Thickness of a film with (010) faces as a route to a target band gap in MgZn2O3 (Imm2)

The thickness of a film with (010) faces is varied until the band gap of MgZn2O3 (Imm2) comes to 1.57 eV, within 0.02 eV. The runs use PBE in GPAW 26.7.0. Only 4.9, 9.8, 14.7 and 19.6 Å are possible as settings for the runs.

Starting at 19.6 Å, the calculation gives 1.49 eV. The first run used a setting at one end of the range, and its result was too low. Only settings on one side of it remain. The next run uses 9.8 Å and gives 1.73 eV. Since the target falls between the values at 9.8 Å and 19.6 Å, the next setting is 14.7 Å. It gives 1.58 eV. This is within the tolerance, and the search ends after three runs.